At which biaxial strain in the (0001) plane does the volume per atom of WS2 (P6_3/mmc) reach 18.463 Å³, within 0.090 Å³? We answer this with PBE+D3(BJ) calculations in VASP 6.6.1. The calculations cover only the settings 0, +1.5, +3 and +4.5 %.

We start the search at 0 %, which gives 17.413 Å³. So far the value is too low. Given that stretching a crystal usually gives it more volume, the search turns to +3 %, where the calculation yields 18.301 Å³.

We continue in the same direction, since the last step does not go far enough, and run at +4.5 %. This gives 18.755 Å³. The settings +3 % and +4.5 % are neighbours, and the target 18.463 Å³ lies between their results, yet neither result falls within the tolerance. The closer of the two is +3 %, with 18.301 Å³. A straight line between the two results reaches the target at about +3.5 %.

For reference, the next table gathers all of these runs in the sequence in which they were performed.

```
strain (%),volume per atom (Å³)
0,17.413
3,18.301
4.5,18.755
```